This section describes a search over 12 crystals that contain potassium. The target is a net spin moment per atom of 0.31 μB, with a tolerance of 0.01 μB, and each net spin moment per atom is computed with PBE in Quantum ESPRESSO, one candidate at a time.

For each candidate, the volume per atom from earlier calculations is listed here.

| candidate | structure | volume per atom (Å³) |
|---|---|---|
| KNiF3 | P4/mmm | 13.488 |
| KLaRu2O6 | P4/mmm | 12.400 |
| KLaCrO4 | Cmcm | 13.310 |
| KCoF3 | P4/mmm | 13.775 |
| KLaCrO4 | I4mm | 13.277 |
| K2ReBr6 | Fm-3m | 33.531 |
| K2CoAgF6 | Fm-3m | 15.963 |
| K2InCoF6 | Fm-3m | 16.127 |
| K3MoI6 | Fm-3m | 46.422 |
| KCoO2 | I-42d | 15.101 |
| Rb2KCrF6 | Fm-3m | 18.010 |
| K4IrRuO6 | C2 | 14.392 |

Earlier results for crystals that contain potassium show that those with a larger volume per atom mostly also have a larger net spin moment per atom. We used this to guide the choice of candidates.

1. We start with KNiF3, which gives 0.00 μB.
2. Too low, so we move to a larger volume per atom. The candidate K2ReBr6 has 33.531 Å³ and gives 0.33 μB.
3. The result is above the target. We therefore pick Rb2KCrF6, whose volume per atom is smaller at 18.010 Å³, and obtain 0.30 μB.

Since this crystal meets the target, we stop here.